Among 11 crystals that contain lead, one with a minimum direct gap of 3.38 eV within 0.20 eV is sought. HSE06 calculations in the unnamed code, one candidate at a time. Prior structure relaxation: PBE. Each candidate with its mean atomic mass, known beforehand:

```
candidate           mean atomic mass (u)
SiPb2N2Cl2 (C2/m)                  77.34
Pb2SO5 (C2/m)                      65.81
CaSn2PbO6 (P4/mmm)                 58.07
Pb6Te2SeS3 (C2/m)                 139.46
Cs2RbPb3I9 (P-3m1)                141.00
SrZrHfPbO6 (I-4)                   66.05
SrHf2PbO6 (Pmm2)                   74.78
BaSrPb2O6 (Cmmm)                   73.53
SrZrSnPbO6 (I-4)                   60.07
HgPbS2 (I4/mcm)                   117.98
HfTiPb2O6 (P4/mmm)                 73.68
```

Among crystals that contain lead, those with a higher mean atomic mass have mostly had a smaller minimum direct gap in earlier results, which guides the search.

For Cs2RbPb3I9, the first candidate, minimum direct gap is 1.96 eV. Since the result falls short, the next pick has a lower mean atomic mass: HgPbS2 at 117.98 u, yielding 0.63 eV. Against the rule of thumb, the result for HgPbS2 moved away from the target. Mean atomic mass alone does not decide it. Search continues. Since the target is undershot, the next candidate is SrZrHfPbO6, whose mean atomic mass is lower at 66.05 u, and it returns 4.57 eV. A straight line through the last two results puts the target at a mean atomic mass of about 81.73 u. Nearest among those left is SiPb2N2Cl2 (77.34 u), giving 3.51 eV. Match found after four runs: this crystal meets 3.38 eV within tolerance.